**Searching crystals of three elements for a target minimum direct gap**

The question here is which of 15 crystals of three elements has a minimum direct gap of 4.16 eV, within 0.20 eV. We calculate the minimum direct gap one candidate at a time, with PBE in VASP.

For reference, the candidates and their formation energies from earlier calculations are:

```
candidate	structure	formation energy (eV/atom)
Al8AsP7	Pmm2	-0.609
ZrHf3O8	C222	-3.544
CsKBr2	R-3m	-1.844
Al2InAs3	Imm2	-0.399
LuTaO4	I-4m2	-3.271
Hf2SN2	P-3m1	-1.759
ZrGeO4	Cmmm	-2.439
BeGa2O4	P2_1/m	-2.073
CsRbBr8	Pc	-0.897
Ge2SnTe3	P-3m1	-0.139
Be3PbO4	P-62c	-2.259
ZnPb3Se4	R-3m	-0.491
Cd4Te3Se	P3m1	-0.485
ZnSn5O6	Cm	-1.247
Rb2SnCl6	Fm-3m	-1.515
```

The search draws on a trend seen in earlier results for crystals of three elements: a higher formation energy mostly comes with a smaller minimum direct gap. The first candidate is ZnPb3Se4, and its minimum direct gap comes out at 0.26 eV. The result is below the target. Next is ZrHf3O8, whose formation energy is lower at -3.544 eV/atom, and it comes out at 4.27 eV. The result of 4.27 eV for ZrHf3O8 is within tolerance, and the search ends here after two runs.